**Choosing pressure to set the lattice parameter a of SnTeSe (P6_3mc)**

Using PBE+D3(BJ) in VASP 6.6.1, I look for the pressure at which SnTeSe (P6_3mc) reaches a lattice parameter a of 3.9364 Å, within 0.0020 Å. The settings I can compute are limited to 0, 0.5, 1 and 1.5 GPa.

My first run is at 0 GPa. It gives 3.9843 Å.
So far the result is too high. Because pressure usually shortens the lattice parameters, the next run used 1 GPa. It gives 3.9513 Å.
Drawing a straight line through the last two results puts the target near 1.45 GPa. At 1.5 GPa, the nearest setting, I obtain 3.9353 Å.
This meets the target within the tolerance, which ends the search after three runs.